Among 11 crystals that contain manganese, a crystal with a maximum atomic spin moment of 3.05 μB, within 0.07 μB, was sought. Candidates were calculated one after another with r2SCAN in the unnamed plane-wave code.

The following table gives the mean nearest-neighbour distance of the candidates, as found in earlier calculations.

| candidate | structure | mean nearest-neighbour distance (Å) |
|---|---|---|
| MnNi6Pt | P4/mmm | 2.5260 |
| MnPtSn | half-Heusler | 2.6875 |
| Mn2CdHgS4 | P3m1 | 2.4705 |
| Eu2MnCrBi4 | Imm2 | 3.0813 |
| KMnAgCl6 | P312 | 2.4332 |
| Rb2MnS2 | Ibam | 2.8090 |
| Li2MnN2 | P-3m1 | 1.9444 |
| La2MnCdO6 | R-3 | 2.0332 |
| MnGaNiRh | Pmmm | 2.5570 |
| MnPtSb | half-Heusler | 2.6903 |
| MnCo5Pt2 | I4/mmm | 2.6119 |

Among crystals that contain manganese, a larger mean nearest-neighbour distance had mostly gone with a larger maximum atomic spin moment in earlier results, and the candidates were chosen accordingly. Calculation began with Li2MnN2, whose maximum atomic spin moment came out at 2.68 μB. A result that low called for a larger mean nearest-neighbour distance. The next candidate, La2MnCdO6, with a mean nearest-neighbour distance of 2.0332 Å, gave 2.65 μB. Against the rule of thumb, the result for La2MnCdO6 lay further from the target than before. The mean nearest-neighbour distance thus did not account for everything, and the search proceeded. Since the value was below the target, the search moved to a larger mean nearest-neighbour distance with KMnAgCl6, at 2.4332 Å, which gave 3.07 μB. This crystal met the tolerance, and the search stopped after three runs.